### Target formation energy in crystals of space group P4/nmm

This search looks for a formation energy of −0.7970 eV/atom, within 0.1000 eV/atom, among 13 crystals of space group P4/nmm. Each candidate is calculated in turn, using PET-MAD-S 1.6+D3(BJ) in UPET.

Earlier calculations give the mean nearest-neighbour distance of every candidate. The values are listed below.

| candidate | mean nearest-neighbour distance (Å) |
|---|---|
| CaBiS2F | 2.50 |
| SrBiS2F | 2.55 |
| Li6SbAs | 2.68 |
| BaSnF4 | 2.32 |
| NaAgCl2 | 2.76 |
| KAgTe | 3.10 |
| NaAgSe | 2.80 |
| SrSbSe2F | 2.59 |
| CaGeF4 | 2.11 |
| YScN2 | 2.24 |
| SrPbBr4 | 2.98 |
| SrPbH4 | 2.21 |
| BaBiS2F | 2.62 |

The search relies on a rule for crystals of space group P4/nmm. From earlier results, those with a larger mean nearest-neighbour distance mostly show a higher formation energy.

1. First candidate: NaAgCl2. Result: −1.4171 eV/atom.
2. Below the target, so we move to a larger mean nearest-neighbour distance. KAgTe has 3.10 Å and gives −0.7610 eV/atom.

The search is complete. This is the crystal it was looking for.